Among 11 crystals that contain tellurium, I looked for one with a longitudinal speed of sound of 2.493 km/s (within 0.090 km/s), calculating candidates one by one with PBE in CP2K 2026.2. Each candidate's mean atomic mass, which was available beforehand, is given below.

```
candidate      structure  mean atomic mass (u)
Sn2TeSe             R-3m                   111
Cd4TeS3            P-43m                    84
MgTe         zinc blende                    76
Pb6TeSe3S2            Cm                   139
LiYTe2               R3m                    88
Y2Te2O             P-6m2                    90
CdHg2Te2Se          P3m1                   141
TiOsTe      half-Heusler                   122
NbTeF2            P4/mmm                    65
AlCuTe2             R-3m                    86
GaAuTe2              R3m                   130
```

Among crystals that contain tellurium, a higher mean atomic mass has generally gone together with a lower longitudinal speed of sound in earlier results. The selection here is guided accordingly.

1. The calculation for Cd4TeS3, the first candidate, gives 3.778 km/s.
2. The value is too high. Moving to a higher mean atomic mass, the next candidate was TiOsTe, with 122 u, and it gave 4.834 km/s.
3. Contrary to the expected trend, TiOsTe took the result further from the target. The mean atomic mass alone does not decide the outcome. Since the result is above the target, I chose a crystal with a higher mean atomic mass, namely Pb6TeSe3S2 (139 u), which gave 2.539 km/s.

This crystal is accordingly the one that was being looked for, and no further candidates need to be examined.